## Biaxial strain in the (010) plane as a control parameter for the maximum zone-centre phonon frequency without LO shift of Cu3Sn (Pmmn)

For Cu3Sn (Pmmn), the biaxial strain in the (010) plane required to bring the maximum zone-centre phonon frequency without LO shift to 233.8 cm⁻¹, within 1.0 cm⁻¹, was established by a series of PBEsol calculations with the unnamed plane-wave code. No runs are possible at settings other than -3.6, -2.4, -1.2 and 0 %.

The first calculation, performed at 0 %, yielded 224.2 cm⁻¹. The first run was performed at an end of the range of settings and fell short of the target. The remaining candidates therefore lay on one side only, and the calculation was repeated with −2.4 %, giving 243.5 cm⁻¹. A straight line through the last two runs reaches the target at about −1.2 %. The nearest available setting, −1.2 %, gave 234.0 cm⁻¹. This is within the tolerance, and the search was therefore ended.

The following table collects every run described in this section, in the sequence in which it was carried out.

```
strain (%)  max. phonon at Γ, no LO shift (cm⁻¹)
0                                          224.2
−2.4                                       243.5
−1.2                                       234.0
```